**Tuning the minimum direct gap of HgSe (zinc blende) by adjusting the thickness of a film with (110) faces**

The target is a minimum direct gap of 0.40 eV for HgSe (zinc blende), to within 0.05 eV. Runs with r2SCAN in GPAW at different values of the thickness of a film with (110) faces are used to locate it. The calculations are restricted to the following settings: 4.3, 8.7, 13 and 17.4 Å.

We begin at 13 Å, which yields 0.57 eV. The value is above the target. Since one run alone does not indicate the direction, we try 4.3 Å, which gives 1.40 eV. The direction was wrong. Turning to the other side, a run at 17.4 Å gives 0.37 eV. The result is close enough to the target of 0.40 eV, and the search stops after three runs.